Finding the biaxial strain in the (110) plane at which Sr2TiNbO6 (P4/mmm) reaches a given volume per atom

Using WC in SIESTA, we search for the biaxial strain in the (110) plane at which the volume per atom of Sr2TiNbO6 (P4/mmm) lies within 0.1 Å³ of 13.0 Å³. Only the settings -1.2, 0, +1.2 and +2.4 % are open to calculation, so the search proceeds over this list alone.

At 0 %, the starting point, the result is 12.5 Å³.

So far the value is too low. Since stretching a crystal usually gives it more volume, the next setting should lie on the side that corrects this, and we therefore try +1.2 %, which gives 12.7 Å³.

If the last two results are joined by a straight line, the target falls at about +3.0 %. We calculate at +2.4 %, the available setting nearest to it, and get 13.0 Å³.

This is within the tolerance of the target, so the search ends here.